Identification of a crystal of prescribed density among crystals that contain copper

The task is to find, among 13 crystals that contain copper, one whose density equals 5.91 g/cm³ within 0.40 g/cm³. Each candidate is calculated in turn with GPAW 26.7.0 at the PBE level.

The following table gives the mean atomic mass, already known, for every candidate.

| candidate | mean atomic mass (u) |
|---|---|
| MgCu2SnS4 (I-4) | 49.8 |
| AlGaCu (Fmmm) | 53.4 |
| Cu2Pt (C2/m) | 107.4 |
| Cs2CuAsBr6 (Fm-3m) | 88.4 |
| CuAu2Sn3 (P-3m1) | 135.6 |
| Ni2Cu3PtIr3 (P31m) | 120.0 |
| CoCuPt (I4mm) | 105.9 |
| Cu2O (Pn-3m) | 47.7 |
| AlCu2Pt (R-3m) | 87.3 |
| GaInCu2Se4 (I-42m) | 78.4 |
| Al7Cu (Cmmm) | 31.6 |
| CuPb2S3 (P-6) | 95.7 |
| Al5Cu3 (Pm) | 40.7 |

The choice is guided by earlier results for crystals that contain copper, in which the density is mostly higher where the mean atomic mass is higher.

1. The search is begun with Ni2Cu3PtIr3, for which 15.05 g/cm³ is obtained.
2. Since the result is too high, a lower mean atomic mass is required. The candidate Cu2O (47.7 u) gives 5.89 g/cm³.

The target, 5.91 g/cm³, is met by this crystal, which is therefore the one sought.